Calculations with PBEsol+D3(BJ) in SIESTA, one candidate at a time, should find which of 15 crystals that contain mercury has a density of 6.15 g/cm³ within 0.08 g/cm³. Each candidate comes with a known mean atomic mass, as listed below:

| candidate | structure | mean atomic mass (u) |
|---|---|---|
| Mg3BeHg3Te7 | R3m | 112.64 |
| HgCdTe2 | P3m1 | 142.05 |
| ZnHgSe2 | P-4m2 | 105.98 |
| MgHgTe2 | I-42d | 120.02 |
| AlHgAsSe | R3m | 95.37 |
| Cd2HgTe3 | P3m1 | 134.70 |
| GaAgHg2Te4 | I-42m | 136.15 |
| Cd3HgSe2S2 | Pmm2 | 94.99 |
| GaHgSbS | R3m | 106.03 |
| CdHgSeS | P3m1 | 106.01 |
| MgHgS2 | I-42d | 72.25 |
| Mg2Hg2SeS3 | Fmm2 | 78.12 |
| Mg2HgTe2Se | I-4m2 | 97.23 |
| Cd4HgSe5 | I-4m2 | 104.51 |
| GaHgSbSe | R3m | 117.76 |

Among crystals that contain mercury, a higher mean atomic mass mostly goes with a higher density, as earlier results show. The search uses this to choose its candidates.

1. For MgHgS2, the first candidate, the calculated density is 5.11 g/cm³.
2. Since the value is too low, we choose Cd4HgSe5, with a higher mean atomic mass of 104.51 u. The calculation gives 6.18 g/cm³.

With this result, the search has found the crystal it needs.